Here 11 films with (11-20) faces that contain tellurium are screened for an ionisation energy of 5.070 eV, within 0.040 eV. The ionisation energy of each candidate is computed separately with PBE in GPAW. The structures were not relaxed at the level used here. They were relaxed beforehand with PBEsol.

The candidates are listed below together with their band gap. Each value is taken from earlier calculations.

```
candidate          crystal structure    film  band gap (eV)
SnPbTeSe(11-20)                  R3m   4.4 Å          1.077
Zn2TeS(11-20)                    R3m   8.1 Å          1.987
ZnCdTeSe(11-20)                 P3m1   8.6 Å          1.798
Hg2TeSe(11-20)                   R3m  11.2 Å          0.386
HgCdTe2(11-20)                  P3m1   9.2 Å          1.267
Ge2SnTe2Se(11-20)               P3m1   4.2 Å          0.773
Ge2TeS(11-20)                    R3m   4.0 Å          0.962
MgZn2Te3(11-20)                 P3m1   4.4 Å          2.718
HgZnTe2(11-20)                   R3m   4.4 Å          1.789
PtTeSe(11-20)                   P3m1   3.9 Å          0.334
InAuTe2(11-20)                   R3m   4.5 Å          1.379
```

Among films with (11-20) faces that contain tellurium, a larger band gap mostly goes with a higher ionisation energy, as earlier results show. The search uses this to choose the next candidate.

The first candidate is PtTeSe(11-20). Its ionisation energy comes out as 4.210 eV.

A result that is too low calls for a larger band gap. The candidate HgZnTe2(11-20) has 1.789 eV. It yields 5.086 eV.

This value is within the tolerance. The search thus ends after two runs with this crystal.